**Finding the biaxial strain in the (001) plane at which Co3NiSi8 (Cmmm) reaches a set density**

This search finds the biaxial strain in the (001) plane that gives Co3NiSi8 (Cmmm) a density of 5.11 g/cm³, within 0.01 g/cm³. Each run is a PET-MAD-S 1.6 calculation in UPET 0.3.1. Only the settings -0.5, 0, +0.5 and +1 % can be computed.

A first calculation at 0 % returns 5.08 g/cm³. The current value is too low, and stretching a crystal usually lowers its density. This points to -0.5 % as the next setting. It gives 5.11 g/cm³. The result lies close enough to 5.11 g/cm³, within the tolerance, and the search is complete.